We want the biaxial strain in the (0001) plane at which MgCd5Se3S3 (P3m1) has a density of 4.91 g/cm³, give or take 0.01 g/cm³, and find it with PET-OMAD-S in UPET. The set of possible runs is fixed: -1.5, -1, -0.5 and 0 %.

Starting at 0 %, the result is 4.88 g/cm³. The current value is too low. It is known that stretching a crystal usually lowers its density, so -1 % is the sensible next step. The run at -1 % gives 4.94 g/cm³. A linear estimate from the last two runs gives about -0.50 %. The nearest setting we can use is -0.5 %, and it yields 4.91 g/cm³. The result lies within the tolerance, which ends the search after three runs.

For reference, all runs are set out here in chronological order.

```
strain (%)  density (g/cm³)
0                      4.88
-1                     4.94
-0.5                   4.91
```